At which biaxial strain in the (0001) plane does Ga8As4P3N (R3m) have a mean nearest-neighbour distance of 2.299 Å, to within 0.001 Å? Calculations with MACE-MPA-0 in MACE 0.3.16 are used to answer this. We can run the calculations at -0.75, 0, +0.75 and +1.5 %, and at no other settings.

The search begins at 0 %, which gives 2.294 Å. So far the result is too low. It is known that stretching a crystal usually moves its atoms apart. Following this, the search moves to +1.5 % and obtains 2.304 Å.

A straight line through the last two runs reaches the target at about +0.75 %. The nearest available setting is +0.75 %, which gives 2.299 Å. The search is complete after three runs, since the value meets the tolerance.